## Effect of pressure on the maximum zone-centre phonon frequency without LO shift of TeO3 (R-3c)

Sought here is the pressure at which TeO3 (R-3c) attains a maximum zone-centre phonon frequency without LO shift of 856.00 cm⁻¹, within 3.00 cm⁻¹, as calculated with PET-MAD-S 1.6 in UPET. Runs are restricted to 0, 5, 10 and 15 GPa, and no intermediate settings can be computed.

The first run, at 0 GPa, gives 839.22 cm⁻¹. Because the opening run already used the outermost setting and came out too low, the search could move in one direction only. The next run used 10 GPa, with the result 876.15 cm⁻¹. A straight line through the last two runs reaches the target at about 4.5 GPa. The nearest available setting is 5 GPa, which gives 857.97 cm⁻¹. This lies within the tolerance, and the search ends here.